### Finding the share of Ge replaced by C that gives SiGe (zinc blende) a wanted bulk modulus

Here we search for the share of Ge replaced by C that gives SiGe (zinc blende) a bulk modulus of 206.91 GPa, within 7.00 GPa, using PET-OMat-S in UPET. The choice is limited to 0, 25, 50, 75 and 100 %, the only settings at which runs can be made.

The search begins at 0 %, which gives 72.38 GPa. The first result, taken at an end of the range, was too low. That leaves settings on one side only, so we go on with 25 %, which yields 91.05 GPa. Closer, but not there yet, so the next run goes on to 50 %: 113.75 GPa.

That step went the right way but not far enough, so we go on to 75 %. It gives 155.21 GPa. The result moved toward the target but did not reach it. Going further, to 100 %, gives 210.82 GPa. This meets the target within the tolerance, and the search ends.